The aim is to determine at which strain along [010] under uniaxial stress the volume per atom of TiO2 (Pnma) reaches 11.525 Å³, within 0.010 Å³. This is addressed with calculations at the r2SCAN level in the unnamed plane-wave code. Calculations are available only at -1.5, 0, +1.5 and +3 %.

The search begins at 0 %, where the result is 11.333 Å³.

Because stretching a crystal usually gives it more volume, a value that is too low points to +3 % as the next setting. This run gives 11.527 Å³. This satisfies the tolerance. The search therefore ends, having required two runs in total.